The aim was to find the biaxial strain in the (001) plane at which the band gap of GaP (zinc blende) came to 1.30 eV, within 0.01 eV. The runs used PBEsol in Quantum ESPRESSO. Only a fixed set of settings was available for the simulations: 0, +0.5, +1 and +1.5 %.

The initial run was made at +1.5 % and gave 1.21 eV. An extreme setting opened the search and produced a value below the target. The next step therefore went the only way left, to +1 %, where the result was 1.30 eV. That settled it. The result lay within the tolerance, and two runs had been enough.